The aim here is to find the share of Si replaced by Ge at which the formation energy of Si2N2O (Cmc2_1) reaches -1.23 eV/atom, to within 0.06 eV/atom. This was done with calculations using r2SCAN in the unnamed code. In practice, runs were possible at the following settings and no others: 0, 25, 50, 75 and 100 %.

I started at 25 %, which gives -1.54 eV/atom. Since this is too low and a single run gives no direction, a second run followed at 75 %, giving -0.95 eV/atom. A linear estimate based on the last two runs gives about 51 %. The nearest available setting is 50 %, and there the result is -1.24 eV/atom. This is within the tolerance, so the search ended here.